**A screen of crystals of four elements by estimated Vickers hardness**

Among 9 crystals of four elements, one was sought with an estimated Vickers hardness of 5.2 GPa, within 0.1 GPa. The r2SCAN calculations, run in VASP, took one candidate at a time.

The bulk modulus of the candidates had been calculated before, and the values appear in the table below.

```
candidate    structure  bulk modulus (GPa)
In4SbAsP2        P-42m               58.14
GaInSbP            R3m               60.30
AlGa3SbAs3         R3m               67.45
Al4GaAs3N2       I-4m2              108.22
Ga4SbAs2P        P-42m               70.31
Al3AsPN           P3m1              100.03
GaIn2AsP2        I-4m2               69.60
Al3SbAsP          Imm2               72.31
AlGa2In3Sb6       P31m               47.22
```

The choice of candidates drew on a pattern seen earlier in crystals of four elements: where the bulk modulus was higher, the estimated Vickers hardness was mostly higher as well.

The calculation for In4SbAsP2, the first candidate, gave 4.4 GPa. Too low, and the search moved to a higher bulk modulus, choosing GaIn2AsP2 (69.60 GPa), which gave 5.6 GPa. A linear estimate from the last two results pointed to a bulk modulus of roughly 65.78 GPa. The closest candidate left was AlGa3SbAs3 (67.45 GPa), which gave 6.4 GPa. The result for AlGa3SbAs3 moved away from the target, against the rule of thumb, so the bulk modulus was not all that counted. The search went on. Since the value was above the target, GaInSbP was tried next, with a lower bulk modulus of 60.30 GPa. The result was 5.2 GPa. That was close enough to 5.2 GPa, so this crystal was the one the search had been looking for. It took four runs.